Among 13 films with (110) faces that contain tantalum, a crystal with a work function of 4.811 eV, to within 0.050 eV, was sought. Candidates were calculated one after another with PBE, using VASP 6.6.1. The table below gives the mean nearest-neighbour distance of every candidate, as known from previous calculations.

```
candidate,crystal structure,film,mean nearest-neighbour distance (Å)
TaSi2(110),I4/mmm,9.3 Å,2.66
TaCoSb(110),half-Heusler,10.5 Å,2.51
Ta2VC3(110),I4/mmm,8.8 Å,2.08
TiTaSi4(110),F222,6.3 Å,2.45
TaP(110),I4_1md,5.9 Å,2.47
TaVC2(110),P4/mmm,4.4 Å,2.07
TaMo(110),–,"9 Å, Ta at the surface",2.73
Ta2NbSiC2(110),I4mm,8.7 Å,2.20
TaNbTc2(110),Heusler,6.8 Å,2.69
TaNi2(110),–,"11 Å, Ni at the surface",2.53
Ta(110),bcc,9.3 Å,2.78
ZrTaC2(110),P4/mmm,6.9 Å,2.24
TaCo2Ag(110),Heusler,4.3 Å,2.46
```

Earlier work on films with (110) faces that contain tantalum had shown a general tendency for a larger mean nearest-neighbour distance to accompany a larger work function, and the search followed this tendency.

For Ta2NbSiC2(110), the first candidate, the calculated work function was 4.270 eV. To raise the result, a candidate with a larger mean nearest-neighbour distance was selected, namely TaP(110) (2.47 Å). It gave 3.882 eV. Against the expected tendency, TaP(110) gave a value further from the target, so the mean nearest-neighbour distance could not account for everything. As the value fell short of the target, the next candidate was Ta(110), whose mean nearest-neighbour distance was larger at 2.78 Å. The result was 4.798 eV. This crystal matched the target of 4.811 eV, and the search ended after three runs.